This search runs through 9 crystals that contain palladium, one PBE calculation in GPAW 26.7.0 at a time, until a density of 8.08 g/cm³, within 0.09 g/cm³, turns up.

We already know the mean atomic mass for all candidates. Here are the values.

```json
[
  {"candidate": "VPd3", "structure": "I4/mmm", "mean atomic mass (u)": 93},
  {"candidate": "ZnNiCuPd", "structure": "F-43m", "mean atomic mass (u)": 74},
  {"candidate": "CoNiPd2", "structure": "Cmmm", "mean atomic mass (u)": 83},
  {"candidate": "Ni2Pd2SiGe3", "structure": "Pm", "mean atomic mass (u)": 72},
  {"candidate": "NiPdPt2Ge4", "structure": "P2_1", "mean atomic mass (u)": 106},
  {"candidate": "Co2Pd", "structure": "I4/mmm", "mean atomic mass (u)": 75},
  {"candidate": "CuAgPd2", "structure": "Heusler", "mean atomic mass (u)": 96},
  {"candidate": "LaPd2Ge3", "structure": "P6/mmm", "mean atomic mass (u)": 95},
  {"candidate": "KNaPdF4", "structure": "Fmm2", "mean atomic mass (u)": 35}
]
```

Among crystals that contain palladium, a higher mean atomic mass mostly goes with a higher density, according to earlier results. The search uses this to pick its next candidate. CuAgPd2 goes first, with a density of 10.45 g/cm³. That is too high, so we pick a crystal with a lower mean atomic mass: Co2Pd, with 75 u. It gives 9.90 g/cm³. Too high. We turn to ZnNiCuPd, whose mean atomic mass is lower at 74 u, and obtain 9.43 g/cm³. To bring the value down, we try Ni2Pd2SiGe3, with a mean atomic mass of 72 u, which is lower. It returns 8.08 g/cm³. The result meets the target of 8.08 g/cm³, so this crystal is the answer.